The target is a lattice parameter a of 10.6305 Å ± 0.0100 Å for Si11Sn (Cm). The required pressure is found from MACE-MPA-0 runs in MACE. Calculations are available only at 0, 2, 4, 6 and 8 GPa.

We begin at 0 GPa and obtain 10.8774 Å.

Because pressure usually shortens the lattice parameters, a value that is too high points to 2 GPa. It gives 10.7918 Å.

Linear estimation puts the target at about 5.8 GPa. The nearest setting available is 6 GPa, giving 10.6741 Å.

From a straight line through the last two points, the target lies near 7.5 GPa. The run at 8 GPa, closest to it, yields 10.6322 Å.

The result lies within tolerance, so the search stops after four runs.